Target: a linear thermal expansion coefficient at 300 K of 7.25 ×10⁻⁶/K ± 0.07 ×10⁻⁶/K for AlIr (CsCl type). Runs with PBEsol in VASP vary the pressure until the target is met. Runs are possible only at 0, 2.5, 5 and 10 GPa.

We start at 0 GPa and get 7.69 ×10⁻⁶/K. The opening run takes an extreme setting. Its value comes out too high, so only the settings on one side stay in play. Next is 5 GPa, which gives 6.91 ×10⁻⁶/K.

The last two runs, joined by a straight line, point to about 2.8 GPa. The next run, at 2.5 GPa, the nearest available setting, gives 7.29 ×10⁻⁶/K. This lies within the tolerance, so the search ends after three runs.